The question addressed is which of 9 films that contain magnesium reaches a surface energy of 0.67 J/m², within 0.06 J/m². The surface energy is obtained candidate by candidate from MACE-MPA-0+D3(BJ) calculations in MACE.

The candidates and their mean nearest-neighbour distance, as known from earlier calculations, are given in the table below.

```
candidate,crystal structure,film,mean nearest-neighbour distance (Å)
MgGeN2(100),Pna2_1,5.5 Å,1.85
MgSe(110),zinc blende,6.3 Å,2.52
MgZn3O4(11-20),P3m1,4.9 Å,1.93
Mg2ZnCdO4(11-20),P3m1,6.6 Å,1.96
LiMgN(001),Pnma,10.0 Å,2.02
MgZnSeS(11-20),P3m1,6.1 Å,2.36
MgCd4Te2Se3(11-20),R3m,4.4 Å,2.62
MgBeO2(11-20),P3m1,6.1 Å,1.65
MgSiO3(001),C2/c,7.4 Å,1.70
```

In earlier results for films that contain magnesium, the crystals with a larger mean nearest-neighbour distance mostly have a lower surface energy. The search makes use of this.

LiMgN(001) is calculated first. Its surface energy is 2.22 J/m².

As the result exceeds the target, the next candidate should have a larger mean nearest-neighbour distance. MgCd4Te2Se3(11-20), at 2.62 Å, is chosen and yields 0.36 J/m².

A linear estimate from the last two results places the target near a mean nearest-neighbour distance of 2.52 Å. The nearest remaining candidate is MgSe(110), with 2.52 Å, which yields 0.66 J/m².

Accordingly, this is the crystal sought, and the search is concluded.